A target effective electron mass and where to find it among crystals of space group Cm that contain sulfur

The task is to find, among 11 crystals of space group Cm that contain sulfur, one with an effective electron mass of 0.104 mₑ (within 0.020 mₑ). Candidates are calculated one by one using PBE+D3(BJ) in SIESTA 5.4.2. From earlier calculations, we already know the band gap of every candidate. The table lists them.

| candidate | band gap (eV) |
|---|---|
| Si2Se3S | 1.83 |
| AlGaInSe2S | 1.14 |
| In4Se3S | 0.33 |
| Sn3Se2S4 | 0.86 |
| Al3Ga2InSe4S2 | 1.25 |
| Ga2In4Se5S | 0.54 |
| Cd6Te3Se2S | 0.46 |
| Sn5Se7S3 | 0.60 |
| Mg6Te3Se2S | 1.99 |
| Mg2Zn2Cd2S5O | 1.36 |
| Ga8TeSe6S | 0.65 |

Among crystals of space group Cm that contain sulfur, a larger band gap has mostly gone with a larger effective electron mass in earlier results. That guides the choice here.

First up is Sn5Se7S3, with an effective electron mass of 0.305 mₑ. That is too high, so next is a crystal with a smaller band gap. This is Cd6Te3Se2S, at 0.46 eV, and it gives 0.067 mₑ. By a linear estimate, the target needs a band gap of about 0.48 eV. Among the remaining crystals, Ga2In4Se5S is closest at 0.54 eV. Its result is 0.092 mₑ. This is the one. No further candidates are needed.